Find the biaxial strain in its plane for which the mean nearest-neighbour distance of W4Te3S5 (single layer) equals 2.4802 Å, within 0.0007 Å. The calculations use PBEsol and run in GPAW. The allowed settings are -1.5, -0.75, 0, +0.75 and +1.5 %. We cannot run a calculation at any other setting.

The first run is at 0 %. It gives 2.4867 Å. We have a value that is too high. It is known that stretching a crystal usually moves its atoms apart. This points to −0.75 % as the next setting. That run gives 2.4834 Å. A straight line through the last two runs reaches the target at about −1.48 %. The nearest setting available is −1.5 %. It gives 2.4804 Å. This meets the target of 2.4802 Å within the tolerance. The search took three runs.